I want to know at which share of Hf replaced by Mn the lattice parameter c of Hf3GaC (Cmcm) reaches 8.76 Å, within 0.02 Å. I answer this with PET-OMat-S calculations in UPET. The available runs cover 0, 5.56, 8.33 and 16.67 % and nothing in between.

Starting at 0 %, I obtain 8.92 Å. My first run used a setting at one end of the available range, and the value came out too high. That left only the settings on one side. I ran 5.56 % next, and it gave 8.75 Å. This lies close enough to the target of 8.76 Å, and I stopped after two runs. By interpolation between runs, the value would be exactly 8.76 Å at about 5.23 %.